This entry tracks the search for the biaxial strain in the (001) plane that brings the density of Cs2NiBrCl5 (I4mm) to 3.332 g/cm³, within 0.006 g/cm³, using HSE06 calculations in VASP. Keep in mind that results exist only at -1.2, 0, +1.2 and +2.4 %.

The search begins at 0 %, with a result of 3.379 g/cm³. The value so far is too high. Since stretching a crystal usually lowers its density, the next setting to try is +2.4 %, which gives 3.291 g/cm³. From the last two runs, a linear estimate gives roughly +1.3 %. The next run is at +1.2 %, the nearest available, and gives 3.330 g/cm³. It is within the tolerance, so the search is done after three runs.